**Biaxial strain in the (001) plane required for a given density in W2Se3S (Pmn2_1)**

The aim is the biaxial strain in the (001) plane giving W2Se3S (Pmn2_1) a density of 9.1 g/cm³, within 0.1 g/cm³, found by PBE+D3(BJ) calculations in VASP. The computed data cover only the settings -2.25, -1.5, -0.75 and 0 %.

A first calculation at -0.75 % yields 9.3 g/cm³. It is known that stretching a crystal usually lowers its density. As the value obtained so far is too high, 0 % is chosen next and yields 9.1 g/cm³. The target of 9.1 g/cm³ is thus met within the tolerance.